Which of 13 crystals that contain tin has a volume per atom of 13.587 Å³, within 0.600 Å³? We calculate the volume per atom one candidate at a time with PET-OMat-S in UPET. The mean atomic mass, already known, is listed for each candidate:

| candidate | structure | mean atomic mass (u) |
|---|---|---|
| Si4SnC | Cm | 40.5 |
| Si14SnPb | P-42m | 44.9 |
| GeSnBiSb3Te8 | Pm | 127.6 |
| Ni3Ag3Sn2 | Pmm2 | 92.1 |
| SnPN3 | Amm2 | 38.3 |
| Si5Sn | P3m1 | 43.2 |
| SiSn | P-3m1 | 73.4 |
| ZnSnN2 | P-6m2 | 53.0 |
| GeSnTeS | P4/mmm | 87.8 |
| TiSn3O8 | C2/m | 44.3 |
| Zr3TiAl3Sn | Pm | 65.1 |
| Si3GeSn | Cm | 55.1 |
| CdAuSn8 | C222 | 125.9 |

The choice is guided by earlier results for crystals that contain tin: those with a higher mean atomic mass mostly have a larger volume per atom.

First, CdAuSn8 is calculated: 27.315 Å³.

To lower the result, the next candidate has a lower mean atomic mass: Si3GeSn at 55.1 u, yielding 23.771 Å³.

The result exceeds the target. Next is SnPN3, with a lower mean atomic mass of 38.3 u, which yields 14.065 Å³.

This crystal fulfils the requirement, and the search is complete after three runs.